### WMo3Te8 (Imm2): finding the right pressure for a target volume per atom

We want the volume per atom of WMo3Te8 (Imm2) at 25.7 Å³, within 0.2 Å³, and need the pressure that gets us there. Method: optB88-vdW, program: CP2K. The available settings are limited to 0, 1.5, 3, 4.5 and 6 GPa, and the answer must be sought among these.

The first run, at 0 GPa, gives 27.2 Å³. 1.5 GPa is the next setting to try, since the current value is too high and pressure lowers the volume per atom. It comes out at 26.2 Å³. Still not there, though the direction is right. At 3 GPa we get 25.4 Å³. So the available settings skip over the target: 1.5 GPa and 3 GPa are adjacent, their results straddle 25.7 Å³, and both are outside the tolerance. Closest is 3 GPa at 25.4 Å³. Linear interpolation between them suggests about 2.4 GPa.